Which of 9 nitrogen-doped crystals that contain carbon has a substitution energy of -1.1 eV, within 0.1 eV? The substitution energy is calculated with PBEsol in Quantum ESPRESSO, one candidate at a time.

From earlier calculations we already know the change in volume per atom of every candidate. These values are collected in the following table.

| candidate | crystal structure | defect | change in volume (%) |
|---|---|---|---|
| Si2GeC | P-4m2 | N-doped, cell of 32 atoms | 0.161 |
| TiMoC2 | R-3m | N-doped, cell of 28 atoms | -0.179 |
| SiC | P6_3mc | N-doped, cell of 32 atoms | -0.523 |
| C | diamond | N-doped, +0.5% biaxial strain in the (111) plane, cell of 32 atoms | 0.057 |
| Ti4Al2BC | P-3m1 | N-doped, cell of 32 atoms | -0.701 |
| LaC2 | I4/mmm | N-doped, cell of 24 atoms | -1.003 |
| Ta2NbC3 | I4/mmm | N-doped, cell of 30 atoms | -0.250 |
| Si4SnC5 | Cm | N-doped, cell of 30 atoms | -0.727 |
| HfMoC | P31m | N-doped, cell of 27 atoms | -0.423 |

For nitrogen-doped crystals that contain carbon, earlier results suggest that the substitution energy tends to be higher when the change in volume per atom is larger. We let this guide the search.

Starting with N-doped LaC2, we find a substitution energy of -1.7 eV. The result is below the target. The next candidate should have a larger change in volume per atom, so we take N-doped Si4SnC5 (-0.727 %) and obtain -1.1 eV. That matches the target of -1.1 eV, and the search is complete.